A crystal is sought among 14 crystals of the WC type whose lattice parameter c lies within 0.1000 Å of 3.5456 Å. The candidates are calculated in turn with PBEsol, run in VASP.

Known mean atomic masses of the candidates:

```
candidate  mean atomic mass (u)
SnP                       74.84
ZrSe                      85.10
AlP                       28.98
HfGa                     124.11
VSe                       64.96
NbN                       53.46
NbRu                      96.99
CdPb                     159.81
MgCo                      41.62
HfAl                     102.74
MnRu                      78.00
WN                        98.92
LuSc                     109.96
HgPb                     203.89
```

Among crystals of the WC type, earlier results show a common trend: the higher the mean atomic mass, the larger the lattice parameter c, in most cases. This trend directs the search.

The search begins with HgPb, and the result is 5.2646 Å. The result is above the target. The next candidate should have a lower mean atomic mass, and HfGa (mean atomic mass 124.11 u) gives 4.5910 Å. The value is too high. Moving to a lower mean atomic mass, we calculate SnP, whose mean atomic mass is 74.84 u, and obtain 3.5453 Å. This matches the target of 3.5456 Å within the tolerance. The crystal sought has been found.